This memo describes a search for the strain along [1-100] under uniaxial stress at which GeBi2Te4 (R-3m) has a minimum direct gap of 1.01 eV, within 0.01 eV. Each run is a calculation with TASK in VASP. The crystal structures had been relaxed with r2SCAN+rVV10 before these calculations were run. The available settings are limited to -3.6, -2.4, -1.2 and 0 %, and no runs are possible between or beyond them.

The search begins at 0 %. The result is 1.09 eV. The starting setting sat at the edge of what is available, and the value it produced is too high. That leaves only settings on one side. Running −2.4 % next gives 1.04 eV. A linear estimate from the last two runs puts the target at about −3.8 %. We run the nearest available setting, −3.6 %, and get 1.01 eV. This is within the tolerance, so the search ends here after three runs.

The table below lists every run described above, in the order in which they were carried out.

```
strain (%)  minimum direct gap (eV)
0                              1.09
−2.4                           1.04
−3.6                           1.01
```